# Finding a crystal with a wanted minimum direct gap among sheets that contain selenium

Using GPAW with PBE+D3(BJ), the minimum direct gap is calculated for one candidate at a time, to find which of 12 sheets that contain selenium has a value of 0.48 eV, within 0.05 eV. The following table shows the mean nearest-neighbour distance of the candidates, which is known from earlier calculations.

```
candidate                      form  mean nearest-neighbour distance (Å)
GaInSeS      turned 180°, S over Ga                                 2.51
Hf3Te2SeS3             single layer                                 2.63
W3Se2S4                single layer                                 2.44
Ga2In4TeSe5                2 layers                                 2.60
ZrSe2                      5 layers                                 2.70
BiSb5Te6Se3                2 layers                                 2.98
In6Te2Se3S             single layer                                 2.66
PtSeS            parallel, S over S                                 2.45
ScSbTeSe2              single layer                                 2.80
ReSeS                      2 layers                                 2.41
ZrHf3Se8               single layer                                 2.68
Ga2TeSe        parallel, Te over Se                                 2.52
```

Among sheets that contain selenium, the minimum direct gap has mostly been found to decrease as the mean nearest-neighbour distance becomes larger in earlier results, so this helped decide which candidate to try next.

1. The search starts with ReSeS, which gives 1.31 eV.
2. The value is too high. The next choice is therefore ZrSe2, which has a larger mean nearest-neighbour distance of 2.70 Å, and its result is 1.01 eV.
3. Since the result is above the target, a crystal with a larger mean nearest-neighbour distance is chosen next. This is BiSb5Te6Se3, whose mean nearest-neighbour distance is 2.98 Å, and it gives 0.45 eV.

With this value inside the tolerance, this crystal is the one that was looked for.